At what strain along [001] under uniaxial stress does the band gap of TaNO (P2_1/c) reach 2.25 eV, within 0.01 eV? Calculations with r2SCAN in VASP answer this. Calculations can be done for -3.6, -2.4, -1.2 and 0 % and for no other setting.

A first calculation at 0 % gives 2.32 eV.
The result is too high, and the first run sat at the edge of the range. So only one direction is left. Running -1.2 % gives 2.30 eV.
A linear estimate from the last two points gives about -4.2 %. We run the closest available setting, -3.6 %, and get 2.19 eV.
A straight line through the last two runs reaches the target near -2.3 %. The nearest available setting is -2.4 %, which gives 2.25 eV.
That is within the tolerance, so no further run is needed. Total: four runs.